# Tuning the mean nearest-neighbour distance of AlSb (R-3m) by pressure

For AlSb (R-3m), the pressure is varied until the mean nearest-neighbour distance comes within 0.01 Å of 3.06 Å, with each setting calculated in GPAW 26.7.0 at the r2SCAN level. Runs are possible at the following settings only: 0, 2, 4 and 6 GPa.

The initial setting is 0 GPa, for which the calculation gives 3.09 Å.

So far the result is too high. It is known that pressure usually brings the atoms closer together. The search is therefore moved to 2 GPa, and 3.06 Å is obtained. This is within the tolerance around the target of 3.06 Å, and the search is ended after two runs.